At which pressure does the density of Li2S (antifluorite) reach 1.80 g/cm³, give or take 0.02 g/cm³? Calculations with r2SCAN+D3(BJ) in GPAW 26.7.0 can answer that. Results can be obtained for 0, 3, 6 and 12 GPa and nothing in between.

The first run, at 0 GPa, gives 1.69 g/cm³. The value so far is too low. Since pressure raises the density, the next setting to try is 3 GPa, which gives 1.79 g/cm³. That is within the tolerance, so the search ends here after two runs.